## Matching a target net spin moment per atom among crystals of space group P4mm

Which of 15 crystals of space group P4mm has a net spin moment per atom of 0.321 μB, within 0.030 μB? The net spin moment per atom is calculated with PBEsol in GPAW, one candidate at a time. Earlier calculations give the following values of density of states near the Fermi level for the candidates.

```
candidate    DOS within 0.2 eV of the Fermi level (states/eV per atom)
Li2Cr2CS                                                          0.74
BaYCuRuO5                                                         0.42
Sc2CoNiO6                                                         0.34
CoNiAs2O6                                                         0.42
HfFeCoNi                                                          0.96
CoNiBi2O6                                                         0.48
TiTaCoRu                                                          0.87
Ba2VPN4                                                           0.27
Al3CoNiIr                                                         0.41
CoNiSb2O6                                                         0.48
Y2CoNiO6                                                          0.46
Mn3GaCo3Sn                                                        1.04
MnCo2Ni2Pt3                                                       1.41
Al4CoCu2Ir                                                        0.31
MnNi3PdPt3                                                        1.31
```

The choice is guided by a trend seen earlier for crystals of space group P4mm. Those with a higher density of states near the Fermi level mostly show a larger net spin moment per atom.

1. First calculated: Li2Cr2CS, giving 0.080 μB.
2. The value falls short, so the next choice is Mn3GaCo3Sn, with a higher density of states near the Fermi level of 1.04 states/eV per atom. It comes out at 1.308 μB.
3. From the last two results, a straight line meets the target at a density of states near the Fermi level of roughly 0.80 states/eV per atom. Among those left, TiTaCoRu is nearest with 0.87 states/eV per atom, and its result is 0.338 μB.

The result is within the tolerance. This is the crystal we were searching for.